The question is at which strain along [001] under uniaxial stress the longitudinal speed of sound of SrSe (rock salt) reaches 4.29 km/s, within 0.01 km/s. Calculations with PBEsol in Quantum ESPRESSO 7.5 answer it. No runs can be made at settings other than -0.75, 0, +0.75 and +1.5 %.

The search starts at 0 %. The result is 4.26 km/s.

The value is too low. A single run cannot show the direction. So a second run is made at +1.5 %, giving 4.20 km/s.

A linear estimate from the last two runs gives about -0.75 %. The closest setting available is -0.75 %. The run there gives 4.29 km/s.

This lies within the tolerance. The search ends after three runs.